Problem: find the biaxial strain in the (001) plane for which the density of NiPdSi2 (P2_1/m) is 6.86 g/cm³, within 0.01 g/cm³. Method: calculations with PET-OMat-S, carried out in UPET. Runs are possible at -1.5, -0.75, 0, +0.75 and +1.5 % and at no other setting.

We start at 0 %. The result is 6.73 g/cm³.

The value so far is too low. Since stretching a crystal usually lowers its density, the next setting to try is -1.5 %, which gives 6.85 g/cm³. Since this value lies within the tolerance, no further run is needed.